In this exercise we ask at which strain along [0001] under uniaxial stress the volume per atom of ZnSiN2 (P3m1) reaches 10.58 Å³, within 0.01 Å³. We answer it with PET-MAD-S 1.6 calculations in UPET. For this exercise, a calculation can be done at -1, 0, +1 and +2 %, but not in between or beyond these values.

At 0 %, the first calculation gives 10.44 Å³.
The current value is too low, and stretching a crystal usually gives it more volume. Both together point to +1 % as the next setting. Running it gives 10.51 Å³.
From the last two results, a straight line suggests about +2.0 %. So we try +2 %, the nearest available setting. The result is 10.58 Å³.
That is close enough to the target of 10.58 Å³, and we can stop.